## Candidate search by band gap across crystals that contain aluminium

This memo reports a search among 11 crystals that contain aluminium for one with a band gap of 2.952 eV, to within 0.100 eV. Candidates are calculated one after another with PBE0@PBE using GPAW 26.7.0. Structures used here had been relaxed beforehand with PBE. Listed below is the mean atomic mass of each candidate, known in advance.

| candidate | mean atomic mass (u) |
|---|---|
| AlGa2P3 (P3m1) | 43 |
| MgAlInO4 (R3m) | 33 |
| GaAlP2 (P-4m2) | 40 |
| HfAl2PbO6 (R32) | 54 |
| AlGaIn2As2P2 (Pm) | 67 |
| AlGa3B2P6 (Cm) | 37 |
| Al2O3 (R-3c) | 20 |
| AlInO3 (R3c) | 38 |
| AlGa3As2P2 (Pm) | 56 |
| Y4AlInN6 (Pmmm) | 48 |
| AlInAsP (Cm) | 62 |

As earlier results for crystals that contain aluminium show, a higher mean atomic mass usually means a smaller band gap. Candidates are chosen with this in mind.

A first calculation for MgAlInO4 returns 4.758 eV. Next, Y4AlInN6, picked for its higher mean atomic mass of 48 u because the last value was too high. It returns 2.818 eV. On a linear estimate, the target corresponds to a mean atomic mass of about 47 u. Running AlGa2P3, the closest remaining candidate at 43 u, gives 2.933 eV. This is the crystal the search was looking for, so it ends here.